Sought here is the biaxial strain in the (100) plane at which Al2GaN3 (I4/mmm) attains a density of 5.474 g/cm³, within 0.010 g/cm³, as calculated with LDA in CP2K. Calculations can only be run at -2.25, -1.5, -0.75 and 0 %.

At 0 %, the first run gives 5.406 g/cm³. It is known that stretching a crystal usually lowers its density. As the current value is too low, the next setting is -0.75 %, and it gives 5.475 g/cm³. The target of 5.474 g/cm³ is met within the tolerance, and no further runs are needed. About -0.739 % would give exactly 5.474 g/cm³, interpolating between the runs.